## Search over pressure for a target band gap in ZrHf2SnO8 (Cmmm)

Calculations with PBE in SIESTA were used to determine at which pressure the band gap of ZrHf2SnO8 (Cmmm) comes to 2.60 eV, within 0.01 eV. Runs are available at 0, 1.5, 3 and 6 GPa and at no other settings, which means the setting in question can only be one of these.

The search begins at 6 GPa, where the result is 2.73 eV.

The first run sat at one end of the available settings, and its value came out too high. That left settings on one side only, so the search moved to 1.5 GPa, which gave 2.60 eV. This satisfies the tolerance, and the search is complete.